**Search among crystals that contain aluminium for a target maximum zone-centre phonon frequency without LO shift**

The task is to find which of 9 crystals that contain aluminium has a maximum zone-centre phonon frequency without LO shift of 305.68 cm⁻¹, within 20.00 cm⁻¹. The maximum zone-centre phonon frequency without LO shift is calculated for one candidate at a time, with PBE in VASP.

Previous calculations provide the mean nearest-neighbour distance of all candidates. The table below lists them.

```
candidate           mean nearest-neighbour distance (Å)
Ba2AlSbO6 (P4/mmm)                                2.157
Al3InN4 (P3m1)                                    1.925
AlMo3 (P4/mmm)                                    2.729
TaAlO4 (Cmmm)                                     1.961
CaAl2InAs (P3m1)                                  2.774
K2NaAlF6 (Fm-3m)                                  2.102
Al2BN3 (Immm)                                     1.874
AlGa2Cu3O6 (C2/m)                                 1.905
ScAlBi2O6 (P-6m2)                                 2.065
```

For crystals that contain aluminium, earlier results link mean nearest-neighbour distance and maximum zone-centre phonon frequency without LO shift. A higher value of one mostly comes with a lower value of the other. The choice of candidates follows this. The search starts with TaAlO4. The result is 820.78 cm⁻¹. This result is too high. A crystal with a larger mean nearest-neighbour distance is therefore next. This is CaAl2InAs, with a mean nearest-neighbour distance of 2.774 Å. It gives 245.69 cm⁻¹. A straight line through the last two results puts the target at a mean nearest-neighbour distance of about 2.689 Å. Among the remaining candidates, AlMo3 comes nearest, at 2.729 Å. It gives 338.64 cm⁻¹. The mean nearest-neighbour distance of the wanted crystal is expected between 2.729 Å and 2.774 Å. This follows from the results so far and the rule used in the search. No untried candidate falls between these values. The search closes after three runs. The nearest result is that of AlMo3, at 338.64 cm⁻¹.